The goal is a longitudinal speed of sound of 6.8 km/s, with a tolerance of 0.1 km/s. We go through 11 crystals of three elements one at a time and calculate the longitudinal speed of sound with GFN1-xTB in tblite.

The mean atomic mass of each candidate is already known and appears in the table below.

```
candidate         mean atomic mass (u)
Ga3AlAs4 (P-4m2)                  67.0
B4BiP3 (Amm2)                     43.1
TaW12Mo (P-1)                    177.4
In3BP4 (P-43m)                    59.9
Al2AsP (R3m)                      40.0
Al6AsP5 (Cm)                      32.6
B4AsP3 (Cm)                       26.4
SiGeSn2 (P3m1)                    84.5
Al5As4P (Imm2)                    46.6
Al5InP6 (Cm)                      36.3
Si4Ge5Sn (Imm2)                   59.4
```

Earlier results for crystals of three elements show that those with a higher mean atomic mass mostly have a lower longitudinal speed of sound. This guides the choice of the next candidate.

1. The search begins with SiGeSn2. Its longitudinal speed of sound comes out at 4.3 km/s.
2. Too low, so we turn to B4AsP3, whose mean atomic mass of 26.4 u is lower. It gives 9.8 km/s.
3. From a straight line through the two latest points, the target lies at a mean atomic mass of about 58.1 u. Among the rest, Si4Ge5Sn with 59.4 u is closest. It returns 5.4 km/s.
4. The last two results suggest, by a linear estimate, a mean atomic mass of about 48.9 u, so the next candidate is Al5As4P (46.6 u). Its result is 5.5 km/s.
5. Since the value is too low, the next choice is Al6AsP5, with a lower mean atomic mass of 32.6 u. The calculation returns 6.8 km/s.

The search therefore ends with this crystal as the one sought.